Finding the strain along [110] under uniaxial stress at which the minimum optical phonon frequency of PdBi2 (I4/mmm) is 38.1 cm⁻¹, within 0.6 cm⁻¹, took several LDA calculations in SIESTA, which I describe below. Bear in mind that the calculations can be set up at -3.6, -2.4, -1.2 and 0 % and at no other settings.

The first run, at 0 %, gave 45.4 cm⁻¹.

Since the starting run sat at the extreme end of the range and its result was already too high, the search could only move the other way. I tried -1.2 % next and got 41.9 cm⁻¹.

A straight line through the last two runs reaches the target at about -2.5 %, and the nearest setting available is -2.4 %, which gave 38.1 cm⁻¹.

Since this lies within the tolerance, the search was complete after three runs.